Which of 15 crystals that contain oxygen has an effective hole mass of 2.36 mₑ, within 0.08 mₑ? The effective hole mass is calculated for one candidate at a time with vdW-DF in SIESTA. Before these calculations, the structures were relaxed with PBEsol. The minimum direct gap of each candidate, known from earlier calculations, is listed below.

| candidate | structure | minimum direct gap (eV) |
|---|---|---|
| Zn4CdO5 | Cm | 0.727 |
| VAlO4 | I4_1/a | 2.033 |
| NaLiTa2O6 | R3 | 3.364 |
| ZrHf2Ge2O10 | R3m | 2.158 |
| MgSiO3 | C2/m | 5.089 |
| BaAl2SnO6 | R32 | 0.424 |
| Sr3HfTi2O9 | P4/mmm | 2.171 |
| BaHfAl2O6 | R32 | 3.388 |
| BaTiAl2O6 | R32 | 1.658 |
| YVPb2O6 | Amm2 | 2.718 |
| MgZnSn2O4 | Pm | 1.844 |
| LaNbPb2O6 | Amm2 | 2.917 |
| Mg4ZnO5 | R-3m | 3.803 |
| Ta2O5 | Pmmn | 2.904 |
| Li2TaVO6 | R3 | 2.506 |

In earlier results for crystals that contain oxygen, those with a larger minimum direct gap mostly showed a larger effective hole mass. Candidates are chosen with this in mind.

For Zn4CdO5, the first candidate, the effective hole mass comes out as 0.39 mₑ. Since the value is too low, Mg4ZnO5 follows, with its larger minimum direct gap of 3.803 eV. The result is 1.21 mₑ. Too low, so the search turns to a larger minimum direct gap, choosing MgSiO3 (5.089 eV), which gives 2.79 mₑ. The results so far and the search rule place the sought crystal at a minimum direct gap between 3.803 eV and 5.089 eV, but none of the remaining candidates falls in this range. The closest result, 2.79 mₑ, was obtained for MgSiO3.